# Finding the biaxial strain in the (0001) plane at which AlInP2 (P3m1) has the desired elastic constant C13

This search concerns AlInP2 (P3m1): which biaxial strain in the (0001) plane brings its elastic constant C13 to 35.8 GPa, within 0.5 GPa? Each run is a calculation with PBEsol in Quantum ESPRESSO. The runs are restricted to the settings -1.6, -0.8, 0, +0.8 and +1.6 %. Intermediate values cannot be computed.

A first run is made at +0.8 %. It gives 37.9 GPa. This is too high. One run does not show which direction to take, so a second run is made at 0 %. It gives 40.7 GPa. By a linear estimate from the last two runs, the target lies near +1.40 %. The closest available setting, +1.6 %, gives 35.6 GPa. This agrees with the target of 35.8 GPa within the tolerance. The search stops.